To find the biaxial strain in the (100) plane at which CsPbBr2Cl (P4/mmm) has an in-plane stress of 0.49 GPa, within 0.10 GPa, a series of WC calculations was run in SIESTA. Runs can be performed at -1.6, -0.8, +0.8 and +1.6 %, and at no settings in between.

The first run, at -1.6 %, gives -1.13 GPa. At this point the result is too low. It is known that more stretching needs more tensile stress. This points the search toward -0.8 %, where the value is -0.53 GPa. A linear estimate from the last two results places the target near +0.56 %, so the next run is at +0.8 %, the closest available setting. It yields 0.48 GPa. This is within the tolerance of the target, so the search ends here.